### A search over biaxial strain in the plane normal to [001] for a target shortest interatomic distance of Ta2N (P-31m)

This section searches for the biaxial strain in the plane normal to [001] that brings the shortest interatomic distance of Ta2N (P-31m) to 2.114 Å, within 0.006 Å. All runs use PBEsol in the unnamed plane-wave code. The calculations are possible at -4.48, 0, +2.14 and +4.73 % and at no other setting.

The first run, at 0 %, gives 2.133 Å. So far the result is too high. We know that stretching a crystal usually moves its atoms apart. This points to −4.48 %, which yields 2.102 Å. Settings −4.48 % and 0 % sit next to each other, and their results enclose 2.114 Å. Neither one is close enough, so the search ends without a match. The nearest result comes from −4.48 % (2.102 Å). Interpolating linearly between them gives about −2.7 %.